We want the pressure at which ScCuS2 (P3m1) has an electronic permittivity of 10.63, within 0.02. To find it, runs are made with PBE in VASP. A run may be requested at 0, 1.5, 3 and 6 GPa, but not at any other setting.

At 0 GPa, the starting point, the result is 10.44.

With the first run already at an end of the range and its value too low, there was just one direction left to go. Moving that way to 1.5 GPa gave 10.53.

From the last two runs, a linear estimate places the target near 3.2 GPa. The run at 3 GPa, the nearest available, yields 10.62.

The result falls within the tolerance, so no further runs are needed. In all, three runs were made.